Which of the crystals of space group P-62m has the density we want

We're looking among 9 crystals of space group P-62m for one with a density of 11.326 g/cm³, to within 0.400 g/cm³. We work through them one by one, using PET-MAD-S 1.6 in UPET.

We start from the mean atomic mass of each candidate, which is already known:

```
candidate  mean atomic mass (u)
ScRuB                      52.3
BaBPF10                    28.4
ScAgGe                     75.2
LuRuB                      95.6
CaCuAs                     59.5
Mg5Pb                      54.8
Ta2WN3                     98.0
Pd2As                      95.9
HfRuC                      97.2
```

Looking at earlier results for crystals of space group P-62m, we see that a higher mean atomic mass usually comes with a higher density. That tells us where to look. Our first calculation is for ScAgGe, and it gives 6.805 g/cm³. Too low. Next is Ta2WN3, whose mean atomic mass is higher at 98.0 u, and it gives 14.517 g/cm³. The linear estimate from the last two results says mean atomic mass should be about 88.6 u. We take LuRuB, with 95.6 u, the closest left, and get 11.316 g/cm³. This one meets the target of 11.326 g/cm³ within the tolerance, which makes it the crystal we were after.